# Searching point defects in crystals that contain aluminium for a target defect formation energy

Out of 11 point defects in crystals that contain aluminium, we look for one with a defect formation energy of 6.344 eV, within 0.200 eV, and compute the defect formation energy one candidate at a time with PBE in VASP.

From earlier calculations we already have the outward shift of the neighbours of each candidate, and we put them in a table.

\begin{tabular}{lrrr}
\hline
candidate & crystal structure & defect & mean outward shift of neighbours (Å) \\
\hline
SrAl4 & I4/mmm & Al vacancy (4-fold site), cell of 24 atoms & -0.26 \\
AlGaIn2O6 & R3 & In-on-Al antisite, cell of 40 atoms & 0.17 \\
Al2InN3 & Cm & In vacancy (site 1 of 2), cell of 35 atoms & 0.07 \\
Al3In3As5P & Pmm2 & As vacancy (site 5 of 5), cell of 23 atoms & -0.12 \\
Al3Ag & P4/mmm & Al vacancy (next to 12 Al), −1\% biaxial strain in the (001) plane, cell of 31 atoms & -0.04 \\
AlBSbAs & R3m & B-on-Al antisite, cell of 28 atoms & -0.25 \\
AlGaIn2N4 & I-42m & Ga vacancy, cell of 31 atoms & 0.43 \\
Hf2Al3Cu & R-3m & Al vacancy, cell of 23 atoms & -0.07 \\
Al4As3P & Cm & P-on-As antisite (site 2 of 4), cell of 32 atoms & -0.06 \\
Al3FeCo4 & Im-3m & Co vacancy, cell of 31 atoms & -0.07 \\
AlGaIn2Sb4 & Pmm2 & Al-on-In antisite, cell of 32 atoms & -0.13 \\
\hline
\end{tabular}

We lean on a trend from earlier results. In point defects in crystals that contain aluminium, the ones with a larger outward shift of the neighbours mostly show a higher defect formation energy, and that tells us where to look.

We try the Al vacancy in SrAl4 first and find 0.751 eV. Since we're below the target, we try the In-on-Al antisite in AlGaIn2O6, with its larger outward shift of the neighbours of 0.17 Å. It gives 4.110 eV. That is too low, so we pick a crystal with a larger outward shift of the neighbours: the Ga vacancy in AlGaIn2N4, at 0.43 Å, which gives 6.449 eV. This crystal meets 6.344 eV, and we need to look no further.